The target is a band gap of 2.6 eV for Cs2TeCl6 (Fm-3m), with a tolerance of 0.1 eV. The setting varied is the pressure. Each run uses PBEsol in VASP 6.6.1. Calculations could be carried out at 0, 1, 2 and 3 GPa and at no other settings.

We begin at 1 GPa. The result is 2.4 eV. The target is higher than this. A second point at 3 GPa is taken to find the direction. It returns 2.2 eV.

Reversing direction, we run at 0 GPa. It returns 2.6 eV. The run at 0 GPa gives 2.6 eV, which is close enough to 2.6 eV. This concludes the search.

The following table repeats each run from the text above in sequence.

| pressure (GPa) | band gap (eV) |
|---|---|
| 1 | 2.4 |
| 3 | 2.2 |
| 0 | 2.6 |